# Locating a target volume per atom for BaSn3Pb2O9 (P4/mmm) by varying the biaxial strain in the (001) plane

At what biaxial strain in the (001) plane does the volume per atom of BaSn3Pb2O9 (P4/mmm) come to 14.8 Å³, within a tolerance of 0.1 Å³? This is settled by calculations at the MACE-MPA-0 level in MACE. Calculations are, however, available only at 0, +1, +2 and +3 %, so the answer must be drawn from these settings alone.

We begin at 0 %, which gives 14.2 Å³. +1 % is the setting taken next. The reasoning is straightforward: the value is at present too low, and stretching a crystal usually gives it more volume. At +1 % the calculation gives 14.4 Å³. Taking the last two results to lie on a straight line gives an estimate of about +3.0 %, and the run is made at the nearest available setting, +3 %. It gives 14.8 Å³. The result lies within the tolerance, so no further runs are needed.